Task: find the share of O replaced by F that gives VO2 (rutile) a lattice parameter a of 4.5407 Å, within 0.0020 Å. The answer comes from PBEsol calculations done in the unnamed plane-wave code. Runs can only be done at 0, 6.25, 12.5 and 25 %.

Starting at 25 %, the calculation gives 4.6168 Å. The first run used a setting at one end of the range, and its result was too high. Only settings on one side of it remain. The next run uses 12.5 % and gives 4.5601 Å. A linear estimate from the last two runs points to about 8.2 %. The closest setting on offer is 6.25 %. It gives 4.5437 Å. The target is still ahead in the same direction. The next run is at 0 %. It gives 4.5361 Å. Among the available settings, none hits the target. The results for 0 % and 6.25 % bracket 4.5407 Å, and these two settings are neighbours. The better of them is 6.25 %, with 4.5437 Å. By linear interpolation, the target would be reached at roughly 3.8 %.